Which of 11 crystals of space group P6_3/mmc has a shear modulus of 57 GPa, give or take 5 GPa? To answer this, we calculate the shear modulus of one candidate after another, using r2SCAN in VASP. Before starting, we gather the volume per atom of each candidate from earlier calculations in the following table.

| candidate | volume per atom (Å³) |
|---|---|
| Cu | 11.48 |
| BaAgBi | 33.46 |
| Ti3AlC2 | 12.69 |
| KHgSb | 34.68 |
| YScO3 | 13.58 |
| CsHgSb | 40.84 |
| SrGa2P2 | 22.39 |
| MoN2 | 9.47 |
| ScN | 13.50 |
| AlN | 9.68 |
| Hf3AlC2 | 15.19 |

Among crystals of space group P6_3/mmc, earlier results show that the shear modulus is mostly lower when the volume per atom is larger, which gives us a sensible order in which to test the candidates.

We begin the search with MoN2, obtaining a shear modulus of 217 GPa.

Too high. A crystal with a larger volume per atom should bring us closer, so we try CsHgSb with 40.84 Å³, which gives 13 GPa.

Too low. A crystal with a smaller volume per atom should bring us closer, so we try KHgSb with 34.68 Å³, which gives 15 GPa.

Since we are below the target, the next candidate should have a smaller volume per atom. We choose SrGa2P2, whose volume per atom is 22.39 Å³, and get 53 GPa.

This crystal is therefore the one we were looking for, and the search ends here.